### Finding the share of O replaced by N at which Zr2TiGeO8 (Cm) reaches a target gap between filled and empty levels

The question is at which share of O replaced by N the gap between filled and empty levels of Zr2TiGeO8 (Cm) reaches 0.099 eV, within 0.100 eV. We answer it with PBEsol calculations in VASP. Only 0, 4.17, 6.25 and 12.5 % are possible settings for a run here.

The first calculation is at 0 %, and it gives 2.961 eV. The first run used an end of the available range and gave a value above the target. Only settings on one side remain, so 6.25 % is run next. It gives 0.403 eV. That step went the right way but not far enough, so we go on to 12.5 %. It gives 0.032 eV. That is within the tolerance, so the search stops here. For exactly 0.099 eV, interpolation gives a setting of about 11.37 %.